Calculations with PBEsol in CP2K are used to identify which of 9 crystals of space group C222 has a band gap of 3.667 eV, within 0.100 eV. The candidates are treated one at a time.

Earlier calculations provide the mean nearest-neighbour distance for each candidate, as given in the following table.

| candidate | mean nearest-neighbour distance (Å) |
|---|---|
| HfTi2O6 | 1.8194 |
| Si2GeS6 | 2.1610 |
| Ti3WO8 | 1.9314 |
| AuPdSn8 | 2.8461 |
| HfTi3O8 | 1.9370 |
| Zr2HfTiO8 | 2.0048 |
| SiGeSn2 | 2.8208 |
| TiSi2O6 | 1.6433 |
| Ti2NbVSi8 | 2.5081 |

For crystals of space group C222, earlier results indicate that the band gap is mostly smaller where the mean nearest-neighbour distance is larger. The choice of the next candidate follows this.

Starting with AuPdSn8, the calculation gives a band gap of 0.000 eV. The result lies below the target. Moving to a smaller mean nearest-neighbour distance, the next candidate is Ti3WO8, at 1.9314 Å, and it gives 0.000 eV. This is too low, so a crystal with a smaller mean nearest-neighbour distance is taken next: TiSi2O6, whose mean nearest-neighbour distance is 1.6433 Å. It gives 4.210 eV. A straight line through the last two results puts the target at a mean nearest-neighbour distance of about 1.6805 Å. HfTi2O6 comes nearest among those left, at 1.8194 Å. It gives 3.704 eV. This crystal is the one looked for, and no further candidates need to be examined.